Screening crystals that contain sodium by volume per atom

The aim was to find, among 12 crystals that contain sodium, one whose volume per atom is 14.709 Å³ to within 0.700 Å³, calculating candidates one after another with PBEsol in Quantum ESPRESSO 7.5. The candidates and their known mean atomic mass are as follows.

```
candidate          mean atomic mass (u)
NaLiIn2Se4 (I-4)                     72
NaCl (rock salt)                     29
Na2CuO2 (P-3m1)                      28
NaAsF6 (R-3)                         26
Na2MgF4 (I4/mmm)                     21
K3NaBr4 (Pm-3m)                      57
NaLi2F3 (Immm)                       16
NaSbSe2 (R-3m)                       76
Na9Sb2P (Immm)                       40
NaPb (R-3m)                         115
NaBiF6 (Fm-3m)                       43
Na2Si2O5 (I4_1/a)                    20
```

Among crystals that contain sodium, a higher mean atomic mass has mostly gone with a larger volume per atom in earlier results, and this guides which candidate to try.

The first candidate is Na9Sb2P, whose volume per atom comes out as 24.395 Å³. The value is above the target, and the next candidate therefore has a lower mean atomic mass. For NaLi2F3, with 16 u, the result is 9.670 Å³. A linear estimate from the last two results points to a mean atomic mass of about 24 u. Among those left, NaAsF6 (26 u) is closest, with a result of 14.895 Å³. That is close enough to the target, 14.709 Å³, and the search ends with this crystal after three runs.